**Crystals that contain silicon: screening by minimum direct gap**

Goal: which of 11 crystals that contain silicon has a minimum direct gap of 1.58 eV, within 0.20 eV? Minimum direct gap calculated one candidate at a time, with BEEF-vdW in VASP 6.6.1.

The table lists the volume per atom for each candidate. These values come from earlier calculations.

```
candidate           volume per atom (Å³)
Si7Ge (R3m)                        20.75
Si3N4 (P6_3/m)                     10.56
Y2Si2O7 (C2/m)                     13.39
Ca2SiO4 (I4/mmm)                   10.99
CdSiP2 (I-42d)                     21.84
HfSiSe4 (I4_1/amd)                 25.18
MgBeSi2As4 (I-4)                   21.85
Sr2SiO4 (I4/mmm)                   12.47
HfSiO4 (I4_1/amd)                  10.99
SiC (P3m1)                         10.45
Cu2HgSiTeSeS2 (Cm)                 23.52
```

Among crystals that contain silicon, earlier results link a larger volume per atom to a smaller minimum direct gap in most cases. The choice follows this.

Sr2SiO4 first. Result: 4.65 eV.

Too high. Next comes CdSiP2, whose volume per atom is larger at 21.84 Å³. Its result is 1.58 eV.

The crystal we looked for is found. The search ends.